There are 13 candidates, all single layers. The goal is a minimum direct gap of 0.8 eV, with a tolerance of 0.1 eV. Calculations use rSCAN in VASP 6.6.1, one crystal at a time. Earlier calculations supply the mean nearest-neighbour distance for each candidate. The table below gives them.

```
candidate    mean nearest-neighbour distance (Å)
ZnCl2                                      2.460
CuI                                        2.649
Sc3BiTe3Se3                                2.752
BiSbS3                                     2.738
AlSb                                       2.553
In3BiTe3Se3                                2.777
SnSe                                       2.716
Cd2AsBr                                    2.638
AlAs                                       2.340
WSe2                                       2.534
PtS2                                       2.388
SbAsTe2Se                                  2.863
GaSe                                       2.458
```

The choice is guided by earlier results for single layers. There, a larger mean nearest-neighbour distance usually means a smaller minimum direct gap. The first candidate is AlSb. Its minimum direct gap comes out at 1.9 eV. The value lies above the target. A candidate with a larger mean nearest-neighbour distance is needed. SnSe, at 2.716 Å, gives 2.7 eV. Against expectation, SnSe moved the result away from the target. The mean nearest-neighbour distance does not explain everything. As the result exceeds the target, the search moves to a larger mean nearest-neighbour distance. The next candidate, SbAsTe2Se (2.863 Å), yields 0.7 eV. This is the crystal sought. The search ends after three runs.